The task is to find, among 10 crystals of space group R3m, one with a volume per atom of 25.82 Å³ within 0.80 Å³. Each candidate is calculated in turn with vdW-DF-cx in SIESTA.

The table gives the known mean atomic mass of the candidates:

| candidate | mean atomic mass (u) |
|---|---|
| Al4SiPb | 57.2 |
| AlCuAsCl | 50.2 |
| YScIn2N4 | 52.4 |
| SiSn3Pb | 118.3 |
| AlIn4Sb4As | 104.8 |
| ZnCdSe2 | 83.9 |
| ScAlIn2N4 | 44.7 |
| In4SiPb | 115.8 |
| ZnHgSeS | 94.3 |
| Ga4SiPb | 85.7 |

Earlier results for crystals of space group R3m show that those with a higher mean atomic mass mostly have a larger volume per atom. This guides the choice of the next candidate.

Candidate one, Al4SiPb, has a volume per atom of 21.16 Å³. That is too low, so a crystal with a higher mean atomic mass comes next: ZnCdSe2, with a mean atomic mass of 83.9 u. It gives 25.41 Å³. Here the crystal meets the target of 25.82 Å³, and no further candidates need checking.